The gap between filled and empty levels of vanadium-doped crystals and the search for a wanted value

This section follows a search among 10 vanadium-doped crystals for a gap between filled and empty levels of 1.418 eV, within 0.090 eV, in which the candidates are calculated one at a time with HSE06 in the unnamed code. The distance to the site's neighbours of each candidate is already known from earlier calculations and is listed in the following table.

| candidate | crystal structure | defect | mean distance to neighbours (Å) |
|---|---|---|---|
| PbSe | rock salt | V-doped, cell of 32 atoms | 2.84 |
| GaN | wurtzite | V-doped, cell of 48 atoms | 1.98 |
| Ba2SnO4 | I4/mmm | V-doped, cell of 35 atoms | 1.97 |
| BaZrO3 | I4/mcm | V-doped, cell of 40 atoms | 1.98 |
| NiO | R-3m | V-doped, cell of 52 atoms | 2.13 |
| MgMoO4 | C2/m | V-doped, cell of 24 atoms | 1.70 |
| Ta2O5 | Cmmm | V-doped, cell of 28 atoms | 1.92 |
| NbGaO4 | P2/c | V-doped, cell of 48 atoms | 1.91 |
| SiO2 | P3_221 | V-doped, cell of 27 atoms | 1.76 |
| Ca2SnO4 | Pbam | V-doped, cell of 28 atoms | 1.99 |

Earlier results for vanadium-doped crystals show that those with a larger distance to the site's neighbours mostly have a smaller gap between filled and empty levels. This guides the choice among the candidates.

1. Taking V-doped NbGaO4 as the first candidate, we obtain a gap between filled and empty levels of 4.098 eV.
2. Being too high, this points towards a larger distance to the site's neighbours. The candidate V-doped PbSe, with a distance to the site's neighbours of 2.84 Å, gives 0.623 eV.
3. Since the result falls short of the target, we turn to a smaller distance to the site's neighbours and take V-doped NiO, with 2.13 Å, which gives 2.052 eV.

Taken together, the results so far and the rule that guided the search place the wanted crystal at a distance to the site's neighbours between 2.13 Å and 2.84 Å. None of the candidates not yet computed falls within that interval, so the search ends here without a match. The closest result was that of V-doped NiO, at 2.052 eV.